Our target is a volume per atom of 12.82 Å³, within 0.70 Å³, among 9 crystals of space group C2/m. The volume per atom is calculated one crystal at a time with r2SCAN in VASP 6.6.1.

For each candidate we already know the mean atomic mass, shown in the table below.

| candidate | mean atomic mass (u) |
|---|---|
| Si7Sn | 39 |
| In2O3 | 56 |
| Mg3SiGe2N6 | 28 |
| AlWO4 | 46 |
| Ca2PtRhO6 | 47 |
| GdGa3O6 | 46 |
| Pb5SeS4 | 124 |
| PbBi | 208 |
| HfSi2GeO8 | 36 |

The choice is guided by earlier results for crystals of space group C2/m, in which those with a higher mean atomic mass mostly have a larger volume per atom.

Starting with Ca2PtRhO6, we get 11.33 Å³.

The value is too low. Going to a higher mean atomic mass, the next candidate is Pb5SeS4 at 124 u, giving 27.21 Å³.

Drawing a straight line through the two latest results, we expect the target near a mean atomic mass of 54 u. We take In2O3 (56 u) and get 13.27 Å³.

Close enough to 12.82 Å³. This crystal is the one we were after.